Among 11 crystals that contain scandium, we search for one whose minimum direct gap equals 3.02 eV to within 0.20 eV. Each candidate is calculated in turn with PBEsol in the unnamed plane-wave code.

As a starting point, the following table gives the formation energy of each candidate, taken from earlier calculations.

```
candidate  structure  formation energy (eV/atom)
Sc2InF9         Cmmm                     -3.4762
ScIn3N4         P3m1                     -0.4286
ScAl2GaO6         R3                     -2.8883
LaScIn2O6        R32                     -2.4206
ScGaO3          C2/m                     -2.7800
YSc2InN4      I4/mmm                     -1.3665
Y2ScInN4        C2/m                     -1.3581
Y2ScGaN4          Cm                     -1.3708
Sc3Al5N8          Pm                     -1.4993
Sc2GaN3       Cmc2_1                     -1.3670
LaSc2BiO6         R3                     -3.0011
```

Within crystals that contain scandium, earlier results link a higher formation energy to a smaller minimum direct gap in most cases, which offers a guide for the search.

The first candidate is Y2ScGaN4, and its minimum direct gap comes out as 1.25 eV.

This is too low, so a crystal with a lower formation energy is chosen next: LaScIn2O6, with a formation energy of -2.4206 eV/atom. It gives 2.94 eV.

The search thus ends with this crystal, which matches the target of 3.02 eV within the tolerance. In total it took two runs.